# Search among crystals of four elements for a chosen minimum direct gap

The question here is which of 9 crystals of four elements has a minimum direct gap of 3.14 eV, within 0.20 eV. The minimum direct gap was calculated with HSE06 in VASP 6.6.1, for one candidate at a time. Before these calculations, the structures were relaxed with a different method, PBE.

The table below lists the mean atomic mass of each candidate, which is already known.

| candidate | mean atomic mass (u) |
|---|---|
| AlGa2B2P5 (R3m) | 34.29 |
| HfSiGe4N8 (C2/m) | 43.51 |
| Li2TaNbS6 (Pmc2_1) | 48.01 |
| SiGePbO6 (P2) | 44.88 |
| AlGaSbAs (Pmm2) | 73.35 |
| LiNiClO6 (P312) | 21.90 |
| BaZrSi3O9 (P-6c2) | 32.63 |
| MgCdSn2O4 (Amm2) | 54.77 |
| BaBIF4 (F-43m) | 50.15 |

Earlier results for crystals of four elements show that those with a higher mean atomic mass mostly have a smaller minimum direct gap. We use this to guide the choice of candidates.

The first candidate is AlGa2B2P5, whose minimum direct gap comes out as 1.54 eV. The result falls short of the target, which points to a crystal with a lower mean atomic mass. For LiNiClO6, with 21.90 u, the value is 2.95 eV. That matches the target of 3.14 eV, so this is the crystal sought, found after two runs.